The question was at which biaxial strain in the (001) plane the strain normal to the plane of SiGe2Pb (P-4m2) reaches 0.66 %, within 0.10 %. It was answered by calculations with PBEsol in GPAW 26.7.0. Only -1, -0.5, +0.5 and +1 % are available as settings for these runs.

First, a run at +1 % was made, giving −0.98 %. It is known that a crystal that is stretched in a plane usually gets thinner across it. With the current value too low, the search was therefore moved to +0.5 %, where −0.50 % was found.

A linear estimate from the last two runs puts the target at about −0.71 %, so the nearest setting available, −0.5 %, was used next. It gave 0.47 %. Going further in the same direction, a run at −1 % was made, giving 0.96 %. The target of 0.66 % could not be met within the tolerance. It falls between the results for −1 % and −0.5 %, two neighbouring settings, and of these −0.5 % is closer, with 0.47 %. Interpolating linearly between the two results places the target at about −0.69 %.